**Finding the strain along [001] under uniaxial stress at which BaSrZr2O6 (P4/mmm) attains a chosen band gap**

Using PBEsol in GPAW, I searched for the strain along [001] under uniaxial stress at which the calculated band gap of BaSrZr2O6 (P4/mmm) equals 3.204 eV to within 0.005 eV. Calculations can be carried out only at the following settings: 0, +0.8, +1.6 and +2.4 %.

My first run used +1.6 % and gave a value of 3.145 eV.

The result is too low, but one point cannot show the direction of change, so I added a run at +2.4 %. This gave 3.112 eV.

A straight line through the last two runs reaches the target at about +0.17 %. The nearest available setting is 0 %, which gave 3.207 eV.

With this value inside the tolerance, I stopped the search after three runs in total.